The aim here is to find the thickness of a film with (110) faces that gives InP (zinc blende) an electron affinity of 4.06 eV within 0.03 eV. All calculations were done with PBE in VASP 6.6.1. The crystal structures had been relaxed with PBEsol before these calculations. Only 4.2, 8.3, 12.5 and 16.6 Å can be used as settings.

At 8.3 Å, the first calculation yields 3.89 eV.
This is below the target, and a single run does not show which way to go, so I made a second run at 12.5 Å. It gives 4.04 eV.
The value is within the tolerance, so the search was complete after two runs.